# On the thickness of a film with (100) faces required for a given density of states near the Fermi level of ZrSi (Pnma)

The question considered here is which thickness of a film with (100) faces gives ZrSi (Pnma) a density of states near the Fermi level of 0.575 states/eV per atom, to within 0.005 states/eV per atom. It is answered with PBE calculations carried out in ABINIT. The set of settings at which calculations were possible is limited to 3.5, 7, 10.5 and 14 Å.

At 10.5 Å, the initial run yields 0.559 states/eV per atom. As the value is too low and the direction of change is not yet known, a further calculation is performed at 7 Å. It gives 0.572 states/eV per atom. This lies within the tolerance around the target of 0.575 states/eV per atom, and the search ends after two runs.